# Screening sheets that contain tungsten for a wanted electron affinity

Goal: among 8 sheets that contain tungsten, find one with an electron affinity of 4.23 eV (tolerance 0.02 eV). Each candidate is calculated separately in GPAW at the PBE0@PBE level. Structures used here were first relaxed at the rev-vdW-DF2 level. Earlier calculations give the band gap of each candidate:

| candidate | form | band gap (eV) |
|---|---|---|
| WMoTe2Se2 | single layer | 2.397 |
| W2SeS3 | 2 layers | 2.493 |
| WMoS4 | single layer | 2.999 |
| WMoTe4 | single layer | 2.257 |
| WSe2 | 2 layers | 2.496 |
| WS2 | 3 layers | 2.409 |
| WTe2 | 3 layers | 1.952 |
| WO2 | turned 180°, O over W | 2.723 |

For sheets that contain tungsten, earlier results link a larger band gap with a larger electron affinity in most cases. Candidates are picked with this in mind.

For WTe2, taken first, the electron affinity is 3.18 eV. The result is below target. Next comes WO2, whose band gap is larger at 2.723 eV, and it gives 4.24 eV. That matches. Search done after two runs.